Selecting among crystals of three elements by band gap

This section follows a search through 13 crystals of three elements for a band gap of 3.07 eV, with a tolerance of 0.10 eV, where each candidate was calculated in turn with AM05 in ABINIT 10.8.3. The crystal structures used here had been relaxed beforehand with PBEsol.

The following table gives the known mean atomic mass of each candidate.

```
candidate         structure  mean atomic mass (u)
Ga3AlN4                  Pm                 36.52
Si4GeC5               I-4m2                 24.50
Sc2GeS4               I-4m2                 41.54
Y3AlN4                 P3m1                 43.72
SiGeO4                 Cmmm                 27.45
Al3GaO6                  R3                 24.67
Si2SnO6                  C2                 30.10
ZrNiSn         half-Heusler                 89.54
KTaO3      cubic perovskite                 53.61
GaInN2                  R3m                 53.14
Al3InN4              I4/mmm                 31.47
CaMgH4               I4_1md                 11.40
Zn2CdS3                P3m1                 56.56
```

Earlier results for crystals of three elements show that those with a higher mean atomic mass mostly have a smaller band gap, and this guided the choice of candidates.

1. Starting with Ga3AlN4, the calculation yields 2.44 eV.
2. The value is too low, which points to a crystal with a lower mean atomic mass, and SiGeO4, whose mean atomic mass is 27.45 u, yields 3.04 eV.

This is the crystal the search was looking for, so no further candidates were examined.